We look for the biaxial strain in the (010) plane that gives ZrTiPb2O6 (Pmm2) a density of 7.714 g/cm³, to within 0.010 g/cm³, using PBEsol in VASP. We can run the calculations only at 0, +0.75, +1.5 and +2.25 %.

At 0 % the calculation returns 7.939 g/cm³. So far the value is too high, and stretching a crystal usually lowers its density. This points to +1.5 % as the next setting. It gives 7.783 g/cm³.

From the last two runs a straight line gives roughly +2.16 %. We take +2.25 % as the nearest setting. Result: 7.709 g/cm³. The value is close enough to 7.714 g/cm³, so the search closes after three runs.